The question is which of 10 tin-doped crystals has a maximum gap near the Fermi level of 3.48 eV, within 0.10 eV. The maximum gap near the Fermi level is calculated for one candidate at a time with LDA in VASP.

Earlier calculations already give the distance to the site's neighbours for every candidate, as listed here:

```
candidate  crystal structure                      defect  mean distance to neighbours (Å)
AlN                 wurtzite  Sn-doped, cell of 48 atoms                            2.141
Ta2O5                   Cmmm  Sn-doped, cell of 28 atoms                            2.040
AlGa5AsP5                 Pm  Sn-doped, cell of 24 atoms                            2.519
SiGe                    P3m1  Sn-doped, cell of 36 atoms                            2.529
AlAs                wurtzite  Sn-doped, cell of 36 atoms                            2.587
SrTiO3      cubic perovskite  Sn-doped, cell of 40 atoms                            1.998
Al3GaSb4               P-4m2  Sn-doped, cell of 32 atoms                            2.617
LiAsO3                   R-3  Sn-doped, cell of 40 atoms                            2.039
ScAl5N6                   R3  Sn-doped, cell of 48 atoms                            2.138
AlGa2InO6                 R3  Sn-doped, cell of 40 atoms                            2.168
```

Since earlier results for tin-doped crystals show that a larger distance to the site's neighbours mostly comes with a smaller maximum gap near the Fermi level, that relation is used to decide which candidate to try. Starting with Sn-doped AlN, the calculation gives 3.26 eV. As the result lies below the target, the search continues with Sn-doped ScAl5N6, where the distance to the site's neighbours is smaller at 2.138 Å, and obtains 3.23 eV. For Sn-doped ScAl5N6 the value went the wrong way despite the rule of thumb, which shows that the distance to the site's neighbours alone does not decide the outcome. Even so, the search goes on. Being too low, this calls for a candidate with a distance to the site's neighbours that is smaller. Sn-doped LiAsO3, at 2.039 Å, gives 3.54 eV. This is the crystal we were looking for, so the search stops here.